We want the volume per atom of W2Si3Ge (Amm2) to equal 13.59 Å³, within 0.02 Å³. The setting we vary is the biaxial strain in the (001) plane. Each run is a MACE-MPA-0 calculation in MACE. Keep in mind that only a few settings are available. They are -2.25, -1.5, -0.75 and 0 %.

Let us start with -0.75 %. The result is 13.76 Å³.

The current value is too high. Here the physics helps, since stretching a crystal usually gives it more volume. The next setting is therefore -1.5 %. It gives 13.60 Å³.

That is what we wanted. The target of 13.59 Å³ is reached within the tolerance, and the search ends after two runs.